We look for an ionisation energy of 6.89 eV, within 0.06 eV, among 10 single layers. Each candidate gets its own r2SCAN calculation in the unnamed code. For each candidate, the band gap is known from earlier calculations. The table shows these values.

```
candidate  band gap (eV)
AsTeCl               2.2
Zr3SeS5              1.3
MgTiP2S6             0.6
LuYCl6               5.7
HfSnS4               0.7
Zr2TeSeS2            0.3
GaTe                 1.8
Bi2Sb4Se9            0.8
SnTeSe               0.4
MnZnCl4              2.9
```

For single layers, band gap and ionisation energy mostly rise together in earlier results. A larger band gap thus points to a higher ionisation energy. This rule is limited to single layers.

First comes Bi2Sb4Se9. The calculated ionisation energy is 5.72 eV.

Too low. Next comes MnZnCl4, whose band gap is larger at 2.9 eV. Its result is 6.86 eV.

This crystal is the one we were looking for. The search ends after two runs.